# Density of Cd2Sb2O7 (Fd-3m) as a function of strain along [001] under uniaxial stress

At which strain along [001] under uniaxial stress does the density of Cd2Sb2O7 (Fd-3m) come to 6.942 g/cm³, within 0.004 g/cm³? Calculations with PET-OMAD-S, performed in UPET, are used to answer this. Calculations are available only at the following settings: 0, +1, +2 and +3 %.

At 0 %, the initial run gives 7.000 g/cm³. The value so far is too high. Since stretching a crystal usually lowers its density, the next run uses +2 %, which gives 6.943 g/cm³. The search ends at +2 %, where the value is 6.943 g/cm³, within the tolerance of the target.